For Ag (fcc), the question is which share of Ag replaced by Cu gives a Debye temperature of 363.11 K, to within 5.00 K. It is answered with PBEsol calculations in the unnamed plane-wave code. The choice of setting is confined to 0, 25, 62.5 and 100 %.

Starting at 0 % gives 258.62 K.

Because the opening run sat at an extreme of the range and fell short, the search can move in one direction only. 25 % is next and yields 274.14 K.

The last step went the right way but not far enough, so the next run is at 100 %. It gives 363.70 K.

This is within the tolerance, so the search ends.